Using VASP 6.6.1 with PBE, candidates from 15 films that contain lithium are calculated one by one until the work function matches 2.980 eV within 0.070 eV. The table below lists the mean nearest-neighbour distance of every candidate, taken from earlier calculations.

| candidate | crystal structure | film | mean nearest-neighbour distance (Å) |
|---|---|---|---|
| Li2CuO2(010) | Immm | 7.4 Å | 1.916 |
| Li2MgAu2Sn(10-10) | – | 8 Å, Mg at the surface | 2.791 |
| LiAg2(0001) | P-3m1 | 6.8 Å | 2.732 |
| Li2GaPTe(110) | P4/mmm | 5.1 Å | 2.560 |
| LiPb(110) | CsCl type | 5.0 Å | 3.036 |
| LiInO(110) | – | 9 Å, In at the surface | 2.116 |
| LiO2(001) | Pnnm | 6.6 Å | 1.569 |
| LiInCdNi(110) | F-43m | 6.8 Å | 2.722 |
| LiNiO2(001) | I4_1/amd | 6.3 Å | 1.940 |
| Ca2LiMg(110) | Heusler | 11.2 Å | 3.323 |
| Li2Mg5W7(100) | – | 12 Å, Li at the surface | 2.672 |
| LiPd2Sn(110) | Heusler | 9.0 Å | 2.671 |
| LiMg2Ag(110) | Heusler | 11.8 Å | 2.852 |
| LiMg2(0001) | P6_3/mmc | 7.6 Å | 3.103 |
| LiAg2Au3(11-20) | – | 9 Å, Li at the surface | 2.822 |

Earlier results for films that contain lithium show that those with a larger mean nearest-neighbour distance mostly have a smaller work function, and this guides the choice.

The first candidate is Li2CuO2(010), with a work function of 3.519 eV. Since the result is too high, we pick a crystal with a larger mean nearest-neighbour distance, namely Li2GaPTe(110) (2.560 Å), and get 5.007 eV. Moving to Li2GaPTe(110) took the value away from the target. Since mean nearest-neighbour distance does not tell the whole story, the search continues. With the value above the target, Ca2LiMg(110) is chosen for its larger mean nearest-neighbour distance of 3.323 Å. It yields 2.962 eV. Since the result lies within the tolerance, the search is over and this crystal is the one sought.